Selecting from crystals of four elements by effective electron mass

An effective electron mass of 0.38 mₑ, within 0.01 mₑ, is sought among 12 crystals of four elements, calculating the candidates one by one with HSE06 in VASP.

Earlier calculations give the band gap of each candidate, as listed in the table below.

```
candidate	structure	band gap (eV)
ZrHf2TiO8	C2/m	4.18
NaMg2AlSe4	I-42m	3.56
MgBeCd2Te4	P3m1	2.07
Ba4BiPS	I4mm	1.05
AgAu2PSe4	I-42m	0.42
Ga2Cu2TeS3	C2	1.84
SrAlGaS4	P4/nbm	3.74
Mg2GaAuS4	I-42m	2.54
NaGa2AgSe4	I-4	2.07
RbGaSbH	P3m1	1.38
AlGa3Sb3P	R3m	0.69
Al6SbAs4P	P3m1	1.21
```

Earlier results for crystals of four elements show that those with a larger band gap mostly have a larger effective electron mass. The choice of candidate follows this rule.

Starting with MgBeCd2Te4, the result is 0.15 mₑ.

The result is too low, which points to a larger band gap. The next candidate is therefore NaMg2AlSe4, with a band gap of 3.56 eV, and it gives 0.22 mₑ.

This result is too low, so a crystal with a larger band gap is taken next: ZrHf2TiO8, with a band gap of 4.18 eV. It gives 1.05 mₑ.

A linear estimate from the last two results places the target near a band gap of 3.68 eV. The closest remaining candidate is SrAlGaS4 (3.74 eV), which gives 0.38 mₑ.

The result meets the target of 0.38 mₑ within the tolerance, so this is the crystal sought.